Among 12 crystals that contain bismuth, one with a density of 7.1 g/cm³ within 0.2 g/cm³ is sought. Candidates are calculated one after another using CHGNet 0.3.0 in the chgnet package.

The candidates and their previously known mean atomic mass are as follows.

| candidate | structure | mean atomic mass (u) |
|---|---|---|
| PtBi | NiAs type | 202.0 |
| TaPb2BiO6 | P4/mmm | 90.0 |
| CuBi | NiAs type | 136.3 |
| La2FeBiO6 | R-3 | 63.9 |
| MgNiBi | half-Heusler | 97.3 |
| CrAgMoBiO8 | I-4 | 49.4 |
| GaIn3Bi4 | P-43m | 156.3 |
| LiBiS2 | P4/mmm | 70.0 |
| KSn2BiO6 | P4/mmm | 58.1 |
| MnFe2BiO6 | R3 | 47.2 |
| CoBiO3 | R3m | 63.2 |
| Fe2BiP | P-6m2 | 87.9 |

The choice of candidates rests on a trend seen in earlier results for crystals that contain bismuth, where a higher mean atomic mass mostly comes with a higher density.

The search begins with Fe2BiP, whose density comes out as 9.0 g/cm³. A result above the target calls for a crystal with a lower mean atomic mass. The next candidate, CrAgMoBiO8 (49.4 u), gives 6.1 g/cm³. Following a straight line through the two most recent results leads to a mean atomic mass near 62.7 u. The next candidate is therefore CoBiO3, at 63.2 u, giving 8.9 g/cm³. By a linear estimate, the target corresponds to a mean atomic mass of about 54.3 u. KSn2BiO6, whose mean atomic mass of 58.1 u is nearest among the remaining candidates, yields 7.0 g/cm³. With its result inside the tolerance, this crystal is the one sought, and no further candidates are examined.